The strain along [001] under uniaxial stress needed for a target Fermi velocity in PtMo (Pmma)

Goal: find the strain along [001] under uniaxial stress that brings the Fermi velocity of PtMo (Pmma) to 3.93 ×10⁵ m/s, give or take 0.01 ×10⁵ m/s. Method: r2SCAN, code: the unnamed code. Runs are possible only at -1, -0.5, 0, +0.5 and +1 %.

The first run, at 0 %, gives 4.00 ×10⁵ m/s.

Too high, but one point says nothing about the direction. A second run at -1 % gives 3.92 ×10⁵ m/s. That is close enough to 3.93 ×10⁵ m/s to count, so the search ends after two runs.